At what biaxial strain in the (0001) plane does the maximum zone-centre phonon frequency without LO shift of AlAgS2 (P3m1) reach 475 cm⁻¹, to within 3 cm⁻¹? This is answered with a series of r2SCAN calculations in the unnamed plane-wave code. No intermediate settings are available, as runs are limited to -3, -1.5, 0, +1.5 and +3 %.

Starting at 0 % gives a value of 445 cm⁻¹. The value is below the target. With only one point, the direction is not yet known, so the next run is at +1.5 %, giving 431 cm⁻¹. A straight line through the last two runs reaches the target at about -3.2 %. The nearest available setting is -3 %, which gives 474 cm⁻¹. With 474 cm⁻¹ at -3 %, the target of 475 cm⁻¹ is met and the search stops after three runs.